## On locating a prescribed Debye temperature among crystals that contain calcium

One of 15 crystals that contain calcium with a Debye temperature of 470.35 K, within a tolerance of 20.00 K, is sought. The candidates are calculated in turn with PET-OMat-S, using UPET 0.3.1. Values of the mean atomic mass, known beforehand for every candidate, are collected in the following table.

| candidate | structure | mean atomic mass (u) |
|---|---|---|
| CaMg2N2 | P-3m1 | 23 |
| CaBe2AsP | C2/m | 33 |
| CaCdFe4O8 | R3m | 36 |
| Ca2TiRuO6 | P4/mmm | 33 |
| CaZnSn2 | P4/mmm | 86 |
| CaMnSeS | R3m | 52 |
| CaZrC4 | C2/m | 30 |
| SrCaTe2 | P4/mmm | 96 |
| CaCoNiGe2 | I-4m2 | 61 |
| CaIr2O6 | P-31m | 58 |
| Ca5SeS4 | C2/m | 41 |
| Ba2CaN2 | I4/mmm | 69 |
| Ca3SeS2 | P-6m2 | 44 |
| CaCu2SnSe3S | Cm | 69 |
| CaMgAsI | Pmm2 | 67 |

In earlier results for crystals that contain calcium, the Debye temperature mostly falls as the mean atomic mass rises, a higher mean atomic mass going with a lower Debye temperature. This trend guides the selection.

As the first candidate, Ca2TiRuO6 is taken. Its Debye temperature comes out as 606.94 K. A crystal with a higher mean atomic mass is needed because the last value is too high. The choice falls on CaMnSeS (mean atomic mass 52 u), which gives 321.88 K. A straight line through the last two results places the target at a mean atomic mass of about 42 u. Of the candidates left, Ca5SeS4 comes nearest, with 41 u, and it gives 412.54 K. The value is too low. The next candidate is therefore CaCdFe4O8, whose mean atomic mass is lower, at 36 u, and for which 456.44 K is obtained. This crystal is therefore the one that was sought, and the search ends.